Among 13 crystals of three elements, the aim is to find a crystal with a minimum direct gap of 1.4 eV, within 0.2 eV. The calculations use LDA in CP2K 2026.2 and treat one candidate at a time.

Values of the mean nearest-neighbour distance for all candidates come from earlier calculations and are shown here.

| candidate | structure | mean nearest-neighbour distance (Å) |
|---|---|---|
| Mo3Se2S4 | Cm | 2.41 |
| Si2N2O | Cmc2_1 | 1.66 |
| Y2C3N6 | C2/m | 1.42 |
| MgZnO2 | Pmmn | 2.10 |
| Mo2Te3Se | P3m1 | 2.65 |
| ScAlN2 | P-4m2 | 1.95 |
| MgGeO3 | R-3 | 1.88 |
| GaAlAs2 | Pmc2_1 | 2.43 |
| LaYTe3 | P3m1 | 3.09 |
| CdSnO3 | R-3 | 2.06 |
| MgAl2O4 | spinel | 1.91 |
| AlIn3Sb4 | P-43m | 2.71 |
| AlBi3O6 | R3 | 2.05 |

Since earlier results for crystals of three elements show that those with a larger mean nearest-neighbour distance mostly have a smaller minimum direct gap, the mean nearest-neighbour distance of each candidate offered a guide to where its minimum direct gap would lie. The first candidate is Y2C3N6, and its minimum direct gap comes out as 2.5 eV. With the value too high, a candidate with a larger mean nearest-neighbour distance follows. Si2N2O, whose mean nearest-neighbour distance is 1.66 Å, gives 6.0 eV. For Si2N2O, the value moved away from the target. The mean nearest-neighbour distance is evidently not the only factor, and the search continues. With the value too high, a candidate with a larger mean nearest-neighbour distance follows. AlIn3Sb4, whose mean nearest-neighbour distance is 2.71 Å, gives 0.2 eV. A straight line through the last two results puts the target at a mean nearest-neighbour distance of about 2.49 Å. Of the candidates left, GaAlAs2 comes nearest (2.43 Å), and it gives 1.0 eV. According to a straight line through the last two results, a mean nearest-neighbour distance of about 2.29 Å should meet the target. The closest of the remaining crystals is Mo3Se2S4, with 2.41 Å, which gives 1.3 eV. With this, the search has found the crystal it was looking for after five runs.